Which of 10 crystals of space group P2_1/c that contain sulfur has a band gap of 0.339 eV, within 0.080 eV? To answer this, rev-vdW-DF2 calculations in Quantum ESPRESSO 7.5 were run for one candidate at a time. The mean atomic mass of each candidate was already known and is listed below.

\begin{tabular}{lr}
\hline
candidate & mean atomic mass (u) \\
\hline
ZnC2S4 & 31.09 \\
GeS2 & 45.58 \\
SiSn2S4 & 56.25 \\
Ge2SeS & 64.07 \\
SiS2 & 30.74 \\
PdSeS & 72.48 \\
GeSeS & 61.22 \\
PdPtS4 & 71.62 \\
P2S3 & 31.63 \\
As2S3 & 49.20 \\
\hline
\end{tabular}

Earlier data on crystals of space group P2_1/c that contain sulfur linked a higher mean atomic mass with a smaller band gap in most cases. This relation, limited to crystals of space group P2_1/c that contain sulfur, directed the search.

The first candidate was As2S3, with a calculated band gap of 1.578 eV.

The result lay above the target. The next candidate, PdPtS4, had a higher mean atomic mass (71.62 u) and gave 0.329 eV.

With this result inside the tolerance, the crystal was identified and no further candidates were examined. The search used two runs.